## Determination of the biaxial strain in the (0001) plane at which Nb2SeS3 (P3m1) attains a specified mean nearest-neighbour distance

The aim is to find the biaxial strain in the (0001) plane at which Nb2SeS3 (P3m1) has a mean nearest-neighbour distance of 2.498 Å, to within 0.001 Å. Calculations were performed with PBE+D3(BJ) using GPAW. The search is restricted to the computed settings, namely -2, -1, 0, +1 and +2 %.

The first run, at 0 %, gives 2.484 Å. As stretching a crystal usually moves its atoms apart, and the value obtained so far was too low, the search continued with +2 %. The result was 2.499 Å. This value lies within the tolerance of the target, and the search stops after two runs.